### The band gap of crystals of two elements: a search for a given value

To identify which of 9 crystals of two elements reaches a band gap of 1.93 eV within 0.08 eV, the band gap is calculated candidate by candidate with PBE+D3 as implemented in SIESTA. Prior to these calculations, the structures were relaxed with PBE. The mean atomic mass is already known for each candidate and is listed in the following table.

| candidate | structure | mean atomic mass (u) |
|---|---|---|
| GaP | zinc blende | 50 |
| Au2S3 | Fdd2 | 98 |
| AlP | wurtzite | 29 |
| Ca2Bi | I4/mmm | 96 |
| Ga2S3 | Cc | 47 |
| Ge3N4 | I-43d | 39 |
| GaN | wurtzite | 42 |
| Ga2O3 | C2/m | 37 |
| SiO2 | C222_1 | 20 |

Earlier results indicate that, within crystals of two elements, the band gap mostly falls as the mean atomic mass rises: those with a higher mean atomic mass have a smaller band gap. The search was directed on this basis. The search is begun with GaP, giving 1.62 eV. To raise the result, a crystal with a lower mean atomic mass is selected: Ga2S3 (47 u). Its calculation yields 1.63 eV. This result is too low, so a crystal with a lower mean atomic mass is taken next: GaN, with a mean atomic mass of 42 u. It gives 1.76 eV. A straight-line estimate through the latest two results gives a mean atomic mass of about 35 u. Of the candidates not yet calculated, Ga2O3 lies nearest, at 37 u, and yields 1.90 eV. This crystal is therefore the one that was sought, and the search was concluded after four runs.